Candidates among sheets that contain tellurium for a required interlayer binding energy

Which of 12 sheets that contain tellurium has an interlayer binding energy of 0.528 J/m², within 0.010 J/m²? The interlayer binding energy is calculated with PBE+D3(BJ) in GPAW, one candidate at a time. Earlier calculations have given the layer spacing for every candidate. These values are collected below.

| candidate | form | layer spacing (Å) |
|---|---|---|
| PtTeSe | parallel, Te over Te | 4.9931 |
| VTe2 | turned 180°, Te over Te | 7.3755 |
| WTeS | turned 180°, S over a hollow | 6.5760 |
| ScSbTe2Se | parallel, Te over Se | 9.8497 |
| ZrTeSe | turned 180°, Te over Zr | 6.6691 |
| BiSbTeSe2 | turned 180°, Se over Se | 10.7886 |
| BiSbTe2S | parallel, Te over Te | 9.7309 |
| Y2Te2Se | parallel, Te over Te | 10.6551 |
| ScBiTeSe2 | turned 180°, Te over a deeper Se | 9.8107 |
| VTeSe | turned 180°, Se over V | 6.4355 |
| PtTe2 | parallel, Te over Te | 6.5698 |
| GaTlTeSe | turned 180°, Te over Ga | 8.3713 |

In earlier results for sheets that contain tellurium, the layer spacing and the interlayer binding energy mostly change in opposite directions: a larger layer spacing is accompanied by a lower interlayer binding energy. The choice of candidates follows this trend.

The search is begun with ScSbTe2Se, for which 0.447 J/m² is obtained.

Too low a value calls for a smaller layer spacing, and BiSbTe2S, with 9.7309 Å, is calculated next, yielding 0.413 J/m².

Contrary to the rule of thumb, the result for BiSbTe2S moved away from the target. The layer spacing is therefore not a sufficient guide, and the search is continued. As the value lies below the target, GaTlTeSe is selected, having a smaller layer spacing of 8.3713 Å. It gives 0.319 J/m².

The result for GaTlTeSe moved away from the target, contrary to the rule of thumb, so the layer spacing is evidently not the only factor. The search is continued. As the value lies below the target, PtTeSe is selected, having a smaller layer spacing of 4.9931 Å. It gives 0.721 J/m².

By a straight line through the last two points, the target lies near a layer spacing of 6.6150 Å. WTeS, with 6.5760 Å, comes closest and gives 0.532 J/m².

The target, 0.528 J/m², is met by this crystal, which is therefore the one sought.